**Finding the biaxial strain in the (001) plane that gives TiMoN (I-4m2) the mean nearest-neighbour distance we want**

So, for TiMoN (I-4m2): which biaxial strain in the (001) plane brings its mean nearest-neighbour distance to 2.044 Å, to within 0.001 Å? We'll work it out with PET-OMat-S, using UPET. Keep in mind that the choices are -1.6, -0.8, 0, +0.8 and +1.6 %. We can't do a run at any other setting.

Starting at 0 %, we get 2.036 Å. That's too low, and from one run we can't tell which way to go, so we try -1.6 %. It gives 2.051 Å. A straight line through the last two runs hits the target at about -0.85 %. The nearest setting we can use is -0.8 %, which gives 2.043 Å. This result meets the target within the tolerance, and with three runs made, we're finished.

Here are all the runs from above, in the order we did them.

```
strain (%),mean nearest-neighbour distance (Å)
0,2.036
-1.6,2.051
-0.8,2.043
```